# Biaxial strain in the (0001) plane needed to reach a target effective hole mass for ZrNCl (R-3m)

Goal: find the biaxial strain in the (0001) plane at which ZrNCl (R-3m) has an effective hole mass of 0.70 mₑ within 0.01 mₑ, using LDA calculations in Quantum ESPRESSO. At settings other than -4.5, -3, -1.5 and 0 %, no runs can be done.

Starting at 0 % yields 0.87 mₑ. With the first run at a limit of the range and its value too high, the remaining choices all lie on one side. The run at -1.5 % yields 0.80 mₑ. A straight line through the last two runs reaches the target at about -3.6 %. The nearest available setting, -3 %, gives 0.74 mₑ. Drawing a straight line through the last two points puts the target near -4.0 %, so -4.5 % comes next and gives 0.70 mₑ. This falls within the tolerance, so the search for 0.70 mₑ ends with four runs.